Goal: find which of 15 crystals that contain tantalum has a density of states near the Fermi level of 0.221 states/eV per atom, within 0.020 states/eV per atom. Candidates are calculated one at a time with LDA in Quantum ESPRESSO 7.5. Earlier calculations give the following volume per atom for the candidates:

\begin{tabular}{lr}
\hline
candidate & volume per atom (Å³) \\
\hline
TaMo (Cmmm) & 16.0 \\
HfTaSi2 (Pmmm) & 15.8 \\
TaNbVN3 (P3m1) & 9.8 \\
BaTaO3 (cubic perovskite) & 13.3 \\
ZrTa3Si4 (Pmm2) & 15.8 \\
TaNbC2 (P4/mmm) & 10.8 \\
TaSi (I-4m2) & 16.1 \\
TaSe2 (P6\_3/mmc) & 20.9 \\
TaWTeS3 (P3m1) & 18.8 \\
Hf2TaC3 (I4/mmm) & 11.5 \\
Ta2MoCN2 (Amm2) & 11.0 \\
HfTaAl4 (F-43m) & 15.7 \\
TaN (zinc blende) & 12.8 \\
TaNbC2 (R-3m) & 10.8 \\
TaSe2 (R-3m) & 20.9 \\
\hline
\end{tabular}

Earlier results for crystals that contain tantalum show that those with a larger volume per atom mostly have a higher density of states near the Fermi level. This guides the choice.

Starting with TaN, we obtain a density of states near the Fermi level of 0.613 states/eV per atom. This is too high, so next is a crystal with a smaller volume per atom: TaNbVN3, with 9.8 Å³. It gives 0.124 states/eV per atom. Since the value is too low, we pick Hf2TaC3, whose volume per atom is larger at 11.5 Å³. The result is 0.219 states/eV per atom. The calculation for Hf2TaC3 gives 0.219 states/eV per atom, meeting the target. The search ends after three runs.